## Finding the pressure that sets the lattice parameter a of Ba3ZrTi2O9 (Pmm2)

Which pressure gives Ba3ZrTi2O9 (Pmm2) a lattice parameter a of 4.0610 Å, within 0.0070 Å? Runs with SevenNet-l3i5 in SevenNet are used to find it. Runs are available only at 0, 2.5, 5 and 10 GPa.

Run one is at 0 GPa and gives 4.1193 Å.

So far the result is too high. Because pressure usually shortens the lattice parameters, the search moved to 2.5 GPa. That run gave 4.0995 Å.

A linear estimate from the last two runs puts the target near 7.4 GPa. The closest setting is 5 GPa, which gives 4.0808 Å.

A straight line through the last two runs reaches the target at about 7.6 GPa. The nearest available setting is 10 GPa. It gives 4.0465 Å.

No setting meets the target of 4.0610 Å. The two neighbouring settings 5 GPa and 10 GPa give results on either side of it. Both miss the tolerance. The best available setting is 10 GPa, which gives 4.0465 Å. Linear interpolation puts the target near 7.9 GPa.